## Finding the pressure that gives Si5Ge2C3 (I-4m2) a prescribed lattice parameter c

Calculations with PBE in CP2K 2026.2 are used to determine the pressure at which the lattice parameter c of Si5Ge2C3 (I-4m2) equals 24.65 Å, within 0.01 Å. The settings at which a calculation may be performed are restricted to 0, 1.5, 3, 4.5 and 6 GPa.

A starting value of 24.75 Å is obtained at 3 GPa.

The next setting is fixed by the observation that pressure usually shortens the lattice parameters. As the present value is too high, the run is made at 6 GPa. It gives 24.65 Å. Since this lies within the tolerance, no further run is needed.